Our question concerns Ti2AlBiO6 (P4/mmm): which pressure yields a change in volume per atom of -4.8 % within 0.2 %? We proceed by running r2SCAN calculations in VASP 6.6.1. Calculations are available only at 2.5, 5, 7.5 and 10 GPa, so the answer has to be one of these settings.

Starting at 5 GPa, we find -2.5 %. Too high so far. Since one run alone does not show which way to go, a second one follows at 2.5 GPa, yielding -1.3 %. Drawing a straight line through the last two results, we expect the target near 9.8 GPa. We therefore run at 10 GPa, the closest available setting, and obtain -4.7 %. Since this is within the tolerance of the target value, the search is complete after three runs.